At which biaxial strain in the (100) plane does the in-plane stress of WMo7 (P2/m) come to -5.14 GPa? The tolerance is 1.00 GPa. To answer this, I ran EAM calculations in LAMMPS. Runs are possible only at the following settings: -2.4, -1.2, +1.2 and +2.4 %.

I started at +1.2 %. This gives 5.33 GPa. So far the result is too high. Since more stretching needs more tensile stress, the next setting should be -2.4 %. The run with -2.4 % gives -11.33 GPa. A linear estimate from the last two runs puts the target near -1.1 %. The closest setting I can use is -1.2 %. The result there is -5.58 GPa. This result is within the tolerance of the target. The search ends here.

The table below lists all runs described above, in the order they were made.

```
strain (%)  in-plane stress (GPa)
1.2                          5.33
-2.4                       -11.33
-1.2                        -5.58
```